Finding the pressure that gives NdIO (P4/nmm) a target volume per atom

For NdIO (P4/nmm) we ask which pressure gives a volume per atom of 22.364 Å³ within 0.200 Å³. The answer comes from a series of PBE+D3(BJ) calculations carried out in VASP 6.6.1. Keep in mind that runs are possible only at 0, 2, 4 and 8 GPa.

The first run, at 0 GPa, gives 24.290 Å³. The current value is too high, and since pressure lowers the volume per atom, we choose 2 GPa for the next run. It yields 22.841 Å³. The last step went the right way but not far enough, so we go further, to 8 GPa. This gives 20.138 Å³. The runs at 2 GPa and 8 GPa enclose the target. The next one, at 4 GPa, gives 21.748 Å³. Neither 2 GPa nor 4 GPa comes within the tolerance, although the target of 22.364 Å³ lies between their results. The closest is 2 GPa, with 22.841 Å³. A straight line between the two results reaches 22.364 Å³ at about 2.9 GPa.

For reference, all of these runs are collected here in the order they were carried out.

```
pressure (GPa)  volume per atom (Å³)
0                             24.290
2                             22.841
8                             20.138
4                             21.748
```